The minimum direct gap of In2O3 (Ia-3) as a function of pressure

The aim of this series is to determine at which pressure the minimum direct gap of In2O3 (Ia-3) reaches 2.68 eV, within 0.02 eV. Calculations with HSE06@PBE in GPAW are used to answer this. The geometries were not relaxed in the present calculations. They had been relaxed earlier with PBE. It should be noted that results can be obtained only at 0, 3, 6, 9 and 12 GPa.

The initial run was made at 6 GPa and produced 2.57 eV. As the value is too low and the direction of the dependence is not yet known, a second run followed at 3 GPa, with the result 2.46 eV. On a straight-line estimate through the last two results, the target lies at about 9.0 GPa. The next run was therefore made at 9 GPa, the nearest possible setting, and gave 2.68 eV. This lies within the tolerance of the target, and the search is concluded after three runs.

The following table records each of these runs in the sequence in which it was performed.

```json
[
  {"pressure (GPa)": 6, "minimum direct gap (eV)": 2.57},
  {"pressure (GPa)": 3, "minimum direct gap (eV)": 2.46},
  {"pressure (GPa)": 9, "minimum direct gap (eV)": 2.68}
]
```